### ZrHfO4 (P-4m2): biaxial strain in the (001) plane required for a specified density

This search looks for the biaxial strain in the (001) plane that brings the density of ZrHfO4 (P-4m2) to 8.24 g/cm³, to within 0.02 g/cm³, using PBE calculations in VASP. Runs are available only at the following settings: -1, 0, +1 and +2 %.

A first calculation at 0 % gives 8.11 g/cm³. It is known that stretching a crystal usually lowers its density. As the value so far is too low, -1 % is the appropriate next setting. It yields 8.24 g/cm³. The result matches the target 8.24 g/cm³ within the tolerance, so no further runs are needed.